The goal is to find, among 10 crystals that contain scandium, a crystal whose minimum direct gap is 1.941 eV to within 0.100 eV. The minimum direct gap was computed with PBEsol in VASP 6.6.1, candidate by candidate. These are the formation energy values from earlier calculations, one per candidate:

```
candidate          formation energy (eV/atom)
ScIn3Cu4O8 (C2/m)                      -1.489
LuScTa2O8 (I-4m2)                      -3.100
Sc3AlN4 (Pm-3m)                        -1.799
Sc3InN4 (P4/mmm)                       -1.500
ScBSF4 (F-43m)                         -2.297
Sc4AlBN6 (P3m1)                        -1.360
YSc2AlInN5 (Imm2)                      -1.335
ScZn2Al3O8 (R-3m)                      -2.769
Lu2YSc3O9 (P3m1)                       -3.550
KScPb2S6 (Amm2)                        -0.675
```

Earlier results for crystals that contain scandium show that a higher formation energy mostly goes with a smaller minimum direct gap, so that's a useful guide for picking the next candidate.

The first candidate is ScIn3Cu4O8, and its minimum direct gap comes out at 0.819 eV. Too low means going to a lower formation energy. For ScBSF4 (formation energy -2.297 eV/atom) the result is 1.947 eV. This crystal fits 1.941 eV, which means the search is over after two runs.